To find a crystal with a volume per atom of 11.98 Å³, within 0.10 Å³, candidates from a set of 13 crystals of space group R32 that contain oxygen are calculated one by one. The calculations use rigid-ion Morse in LAMMPS. The table below lists the mean atomic mass of each candidate, which was known before the search began.

```
candidate	mean atomic mass (u)
BaSc2ZrO6	41
Ca6Ti2ZnCoO12	30
CaZrAl2O6	28
CaTiAl2O6	24
BaFe2SnO6	46
MgSiO3	20
ZnSnO3	46
MgSnO3	38
ScAlO3	24
CrFeO3	31
AlFeO3	26
MgGeO3	29
MnSnO3	44
```

Among crystals of space group R32 that contain oxygen, earlier results suggest that a higher mean atomic mass mostly goes with a larger volume per atom. The search uses this to choose the next candidate.

The search begins with MgGeO3, which gives 9.79 Å³.

The last result is too low, so a crystal with a higher mean atomic mass is next: MnSnO3, whose mean atomic mass is 44 u. It gives 12.00 Å³.

It matches the target of 11.98 Å³, so the search ends here.